In this example, the question is at which biaxial strain in its plane the electron affinity of MoS2 (single layer) reaches 4.29 eV, within 0.03 eV. To answer it, we run calculations with PBEsol in VASP. Keep in mind that runs can only be done at the following settings: 0, +1, +2 and +4 %.

At 0 %, the first run comes out at 4.12 eV.

The first run already used a setting at the end of the range, and its value came out too low. That leaves only the settings on one side of it, so the next run uses +1 %. It gives 4.29 eV.

Since this lies within the tolerance, no further runs are needed.